We are looking for a crystal among 10 point defects in crystals that contain tellurium whose change in volume per atom is -3.811 % to within 0.300 %. The change in volume per atom is calculated for one candidate after another, using r2SCAN in GPAW. We begin with what earlier calculations tell us: the distance to the site's neighbours of every candidate, shown in the table below.

```
candidate,crystal structure,defect,mean distance to neighbours (Å)
CdCu2SnTe4,I-42m,25% S,2.422
Cd3Te2Se,P31m,25% As,2.592
Hf2Sn2TeS7,Cm,"Sb-doped, cell of 24 atoms",2.617
Cd2HgTe2Se,P3m1,25% As,2.633
Li2Cu2TeSe,P4mm,"Bi-doped, cell of 24 atoms",2.795
HgCdTe2,P-4m2,25% In,2.878
LiGaTe2,I-42d,"Cd-doped, cell of 40 atoms",2.806
Te,P3_121,11.1% Ca,3.160
RuTe2,Pa-3,25% In,2.972
Be4Te3Se,P-43m,"As-doped, cell of 32 atoms",2.231
```

Earlier results for point defects in crystals that contain tellurium show that those with a larger distance to the site's neighbours mostly have a larger change in volume per atom. We used this to guide our choice of candidates.

The calculation for Sb-doped Hf2Sn2TeS7, the first candidate, gives 0.603 %.

This is too high, so we next take a crystal with a smaller distance to the site's neighbours: CdCu2SnTe4 with 25% S, whose distance to the site's neighbours is 2.422 Å. It gives -8.075 %.

If the result changes linearly with the distance to the site's neighbours through the last two points, the target lies at about 2.518 Å. We therefore take Cd3Te2Se with 25% As, whose distance to the site's neighbours of 2.592 Å is the closest left, and get -4.025 %.

This crystal fulfils the target of -3.811 %. It is the one we were looking for, found after three runs.